We want the strain along [1-100] under uniaxial stress at which the volume per atom of CdS (wurtzite) reaches 24.875 Å³, within 0.009 Å³, and we find it with HISS+SOC calculations in the unnamed code. Here the calculations cover -2.25, -1.5, -0.75 and 0 % and no other settings.

At 0 %, our first calculation gives 25.047 Å³. Right now we are too high. Here the physics helps: stretching a crystal usually gives it more volume. That points us to -1.5 %, which gives 24.934 Å³. We take a linear estimate through the last two runs: about -2.28 %. The nearest available setting, -2.25 %, gives 24.875 Å³. That is within the tolerance, so we stop here after three runs.